**Crystals of space group P4/mmm that contain oxygen: matching a target mean nearest-neighbour distance**

The task is to find which of 16 crystals of space group P4/mmm that contain oxygen has a mean nearest-neighbour distance of 2.25 Å, within 0.01 Å. The mean nearest-neighbour distance is calculated for one candidate at a time, with r2SCAN in VASP 6.6.1. The mean atomic mass of every candidate is already known. It is listed below.

```
candidate,mean atomic mass (u)
NaScSn2O6,40.1
BaMgSn2O6,49.5
SrAl2SnO6,35.6
TaFePb2O6,74.7
MgFeO2,28.0
NaLiTa2O6,48.8
TiVPb2O6,60.9
La2HfPbO6,76.0
LuBi2ClO4,86.5
BaHf2SnO6,70.9
SrLuFe2O5,50.5
Sr2Ti2O5,39.0
Sr2NbFeO6,42.0
CaNiO2,32.7
BaSrNb2O6,50.7
Na2TiWO6,37.4
```

The candidates are crystals of space group P4/mmm that contain oxygen. For such crystals of space group P4/mmm that contain oxygen, earlier results link a higher mean atomic mass with a larger mean nearest-neighbour distance in most cases. The choice relies on this link.

The first candidate is TiVPb2O6. Its mean nearest-neighbour distance comes out at 2.11 Å. Too low. The next pick is La2HfPbO6, whose mean atomic mass is higher, at 76.0 u. The result is 2.25 Å. This crystal is the one sought. The search ends.